We screened 12 crystals of three elements for an effective hole mass of 0.341 mₑ, within 0.020 mₑ, by calculating one candidate at a time with PBE in FLEUR. The calculations were carried out on structures relaxed with r2SCAN.

Earlier calculations had provided the minimum direct gap for every candidate, as summarised in the following table.

```
candidate,structure,minimum direct gap (eV)
HfSnC2,P-4m2,1.0
Ca2ZnAs2,I4/mmm,0.9
ScInO3,R32,3.2
LiAsSe2,C2/m,0.5
ZrSO,half-Heusler,1.6
TiSiC2,P3m1,1.1
LaScO3,R-3c,4.1
LiNbO2,P6_3/mmc,1.7
LaLuO3,R-3c,3.9
ZrSiC2,P3m1,0.9
InTlS2,R-3m,1.2
BaAg2S2,I4/mmm,1.0
```

Previous results on crystals of three elements showed the minimum direct gap and the effective hole mass mostly rising together, those with a larger minimum direct gap having a larger effective hole mass. This guided the search. We began with ZrSO, which gave 0.565 mₑ. The value lay above the target, and the search moved to a smaller minimum direct gap. The candidate Ca2ZnAs2, with a minimum direct gap of 0.9 eV, gave 0.354 mₑ. This crystal was therefore identified as the one sought, and the search ended after two runs.